Which of 10 films that contain lead has a surface energy of 0.419 J/m², within 0.040 J/m², is examined here with r2SCAN+rVV10 in the unnamed code, the surface energy being calculated for one candidate at a time. The mean nearest-neighbour distance of each candidate, known from earlier calculations, is listed in the following table.

| candidate | crystal structure | film | mean nearest-neighbour distance (Å) |
|---|---|---|---|
| Si3PbC4(11-20) | P3m1 | 8.1 Å | 1.84 |
| PbO2(010) | Pbcn | 11.9 Å | 2.11 |
| PbSe(110) | rock salt | 13.2 Å | 2.88 |
| SnPbSeS(11-20) | R3m | 6.4 Å | 2.63 |
| MoPbO4(001) | I4_1/a | 6.2 Å | 1.89 |
| Si2Pb3C(100) | I-4m2 | 4.1 Å | 2.42 |
| Sn3PbO8(010) | Cmmm | 10.4 Å | 2.03 |
| SnPb2Te2Se(10-10) | P-3m1 | 15.7 Å | 3.00 |
| PbS(001) | rock salt | 9.0 Å | 2.87 |
| Ca2PbO4(010) | Pbam | 19.8 Å | 2.20 |

Earlier results indicate that, within films that contain lead, the surface energy mostly falls as the mean nearest-neighbour distance rises: those with a larger mean nearest-neighbour distance have a lower surface energy. The search was directed on this basis.

For SnPbSeS(11-20), the first crystal calculated, the surface energy comes out as 0.542 J/m².

The value is too high, and PbS(001), having a larger mean nearest-neighbour distance of 2.87 Å, is therefore examined. It gives 0.429 J/m².

At 0.429 J/m², PbS(001) lies within the tolerance, and two runs were required to find it.